Using Quantum ESPRESSO with PBEsol, we calculate the volume per atom of 12 crystals of space group R3m that contain sulfur one at a time until one comes within 0.3 Å³ of 24.8 Å³. Each candidate's mean atomic mass is known in advance, as the following table shows.

```
candidate   mean atomic mass (u)
MgSnCS                      46.8
InAgSeS                     83.4
Cd5Se2S3                    81.6
Mg5Hg2TeS6                  60.2
MgPbSeS                     85.6
BePb3SeS3                  100.7
ZnHgTeS                    106.4
In4CdAs4S                   90.3
Cu3TeS3Cl                   56.2
Be4CdS5                     30.9
Hg5Se2S3                   125.7
Zn5Se2S3                    58.1
```

Earlier work on crystals of space group R3m that contain sulfur suggests a helpful rule for them: where the mean atomic mass is higher, the volume per atom is mostly larger as well. This guides the choice.

1. Starting with Be4CdS5, the calculation gives 16.0 Å³.
2. With the result below the target, we try In4CdAs4S, whose mean atomic mass of 90.3 u is higher. Its result is 27.6 Å³.
3. A linear estimate through the two most recent results gives a mean atomic mass of about 76.0 u. Of the candidates still available, Cd5Se2S3 lies nearest at 81.6 u, and its result is 26.1 Å³.
4. Since the result is above the target, the next candidate should have a lower mean atomic mass. We pick Mg5Hg2TeS6 (60.2 u), which gives 24.7 Å³.

This crystal fits the target of 24.8 Å³, which ends the search.